Search among crystals that contain tin for a specified volume per atom

This memo reports a search among 12 crystals that contain tin for one with a volume per atom of 10.84 Å³, to within 0.80 Å³. Candidates are calculated one after another with SevenNet-l3i5 using SevenNet.

Known values of mean atomic mass for all candidates are given in the following table.

| candidate | mean atomic mass (u) |
|---|---|
| CdCu2SnTe4 (I-42m) | 109 |
| Ag2HgSnS4 (Ama2) | 83 |
| LiLaSn2O6 (I-42m) | 48 |
| CdHg2SnS4 (P4/mmm) | 95 |
| Hf2Si4SnPbO16 (Imm2) | 44 |
| Zr2HfSnO8 (I-4) | 51 |
| Al2SnPbO6 (R32) | 48 |
| BaSr3Sn2O8 (Cm) | 55 |
| Rh2Sn (Pnma) | 108 |
| ScAuSn (half-Heusler) | 120 |
| MgZnAgSn (F-43m) | 79 |
| SiSn3 (R3m) | 96 |

As earlier results for crystals that contain tin show, a higher mean atomic mass usually means a larger volume per atom. Candidates are chosen with this in mind. A first calculation for LiLaSn2O6 returns 13.07 Å³. With the result too high, the search moves to Hf2Si4SnPbO16, whose mean atomic mass is 44 u, a lower value. It yields 10.43 Å³. This is the crystal the search was looking for, so it ends here.